The aim is to find the thickness of a hydrogen-capped film with (110) faces at which the band gap of GeSn (zinc blende) reaches 0.312 eV, within 0.060 eV, using optB88-vdW calculations in CP2K 2026.2. These results rest on structures relaxed earlier with PBE. The available settings are 4.4, 6.6, 8.8 and 11 Å, and runs at settings in between are not possible.

The search begins at 8.8 Å, which gives 0.579 eV.

As the value is above the target and the direction is not yet known, a run at 11 Å follows. The result is 0.328 eV.

Here the result falls within the tolerance around the target 0.312 eV, and the search ends.